Using r2SCAN in VASP, we calculate the effective hole mass of 14 crystals of four elements one at a time until one lies within 0.070 mₑ of 0.867 mₑ. The table below lists the band gap of each candidate from earlier calculations.

```
candidate    structure  band gap (eV)
AlGaIn8As10         Cm           0.31
Al3Ga5P4N4          P1           0.78
BaSrCd4As4       P-3m1           0.65
NaTi2BiO6           R3           3.03
LiYSO             P3m1           2.55
ZrHf2GeO8         P2/m           3.22
AlIn5As2P4        Pmm2           1.00
YSc2AlO6           R32           4.14
Al2In6AsP7        P3m1           1.45
AlGaIn2Sb4        Pmm2           0.44
LiGa2CuSe4         I-4           1.36
MgTiGaIr         F-43m           1.26
Mg3Cd3Te4S2         Pm           1.28
BaHfAl2O6        I-42m           3.89
```

For crystals of four elements, earlier results link a larger band gap to a larger effective hole mass in most cases. The choice of candidates follows this rule.

Starting with AlIn5As2P4, we get 0.187 mₑ.

We need a higher value and therefore a larger band gap. The next candidate, NaTi2BiO6 (3.03 eV), yields 2.341 mₑ.

Drawing a straight line through the last two results gives a band gap of about 1.64 eV for the target. Next, then, is Al2In6AsP7 (1.45 eV), with 0.269 mₑ.

This is too low, so the next candidate has a larger band gap: LiYSO, with 2.55 eV. It gives 0.869 mₑ.

With this result the target of 0.867 mₑ is met, and the search among the crystals is complete.